# Finding the strain along [0001] under uniaxial stress that gives MgZnO2 (R-3m) a chosen band gap

My aim was to find the strain along [0001] under uniaxial stress for which the band gap of MgZnO2 (R-3m) comes to 2.28 eV with an accuracy of 0.01 eV. I did this with PBEsol in the unnamed code. The settings available to me were -2, -1, 0, +1 and +2 %, and no others.

At 0 %, where I began, the value came out as 2.23 eV.
Since the result was too low and a single run did not show the direction, I ran a second calculation at -2 %, which gave 2.32 eV.
The straight line through the two most recent points meets the target at about -1.1 %, so I chose -1 % as the nearest possible setting. This gave 2.28 eV.
That is close enough to the target of 2.28 eV, and the search ended after three runs.